# Finding the share of V replaced by Cr that gives CsVF4 (P-62m) a target lattice parameter a

The study seeks the share of V replaced by Cr at which CsVF4 (P-62m) has a lattice parameter a of 9.5757 Å, within 0.0010 Å. We run PBEsol in the unnamed plane-wave code to find it. Runs are available at 0, 33.3, 66.7 and 100 % and at no other setting.

We start at 0 % and obtain 9.6049 Å. With the first run at an end setting already too high, the search continues in the one direction left open. It tries 66.7 % and obtains 9.5716 Å.

Because 0 % and 66.7 % give values on either side of the target, we calculate at 33.3 %, between them. It gives 9.5750 Å. That meets the target of 9.5757 Å within the tolerance, and the search stops after three runs.